Target: formation energy = -3.3051 eV/atom ± 0.1000 eV/atom. Candidates: 13 crystals of space group Imm2. Method: PBEsol in VASP 6.6.1, one candidate per run. The mean nearest-neighbour distance of each candidate is known from earlier calculations and is listed below.

\begin{tabular}{lr}
\hline
candidate & mean nearest-neighbour distance (Å) \\
\hline
CsK3Ag4O4 & 2.26 \\
Al2InAs2N & 2.26 \\
In2B3As5 & 2.20 \\
MnZnCdS3 & 2.38 \\
MnFeNi2 & 2.45 \\
Sc2Al2InN5 & 2.11 \\
Nb6AsP5 & 2.52 \\
MgCd4Te3Se2 & 2.72 \\
YScAl2O6 & 1.93 \\
Li2GeTe3 & 2.61 \\
SrCaTi2O6 & 2.02 \\
TaCo2Ru2W & 2.52 \\
AlGaAuSb3 & 2.65 \\
\hline
\end{tabular}

In earlier results for crystals of space group Imm2, the formation energy mostly rises with the mean nearest-neighbour distance: a larger mean nearest-neighbour distance goes with a higher formation energy. The candidates are chosen accordingly. The first run, on AlGaAuSb3, yields 0.0101 eV/atom. Too high. Next: YScAl2O6, with a smaller mean nearest-neighbour distance (1.93 Å). Result: -3.3753 eV/atom. This is the crystal sought. The search is complete after two runs.